Using SevenNet 0.13.0 with SevenNet-0, the formation energy is calculated for candidates from 12 crystals of space group Pmmm that contain nickel, one at a time, until one reaches -0.28 eV/atom within 0.02 eV/atom. Earlier calculations give the following values of volume per atom for the candidates.

| candidate | volume per atom (Å³) |
|---|---|
| CoNiPd4Sn2 | 15.433 |
| MnFe2CoNi4 | 11.305 |
| Fe2Co3Ni3 | 10.972 |
| MnCoNi2 | 11.116 |
| MnNiPtRu | 13.186 |
| MnCoNi5Pt | 11.663 |
| CoNi3Si8 | 13.252 |
| NiAgPd4Sn2 | 16.391 |
| NiCuPd4Sn2 | 15.611 |
| Mn2ZnAl4Ni | 13.451 |
| NiAuPd4Sn2 | 16.435 |
| CoNiW2 | 13.297 |

In earlier work on crystals of space group Pmmm that contain nickel, those with a larger volume per atom were mostly found to have a lower formation energy. Candidates are picked with this in mind. First to be calculated is MnFe2CoNi4, with a formation energy of 0.01 eV/atom. Since the result is above the target, CoNiPd4Sn2 is chosen next for its larger volume per atom of 15.433 Å³. Its result is -0.33 eV/atom. The result lies below the target. The next choice, CoNiW2, has a smaller volume per atom of 13.297 Å³ and gives -0.01 eV/atom. The result lies above the target. The next choice, Mn2ZnAl4Ni, has a larger volume per atom of 13.451 Å³ and gives -0.29 eV/atom. This meets the target of -0.28 eV/atom to within tolerance, and the search among the crystals ends.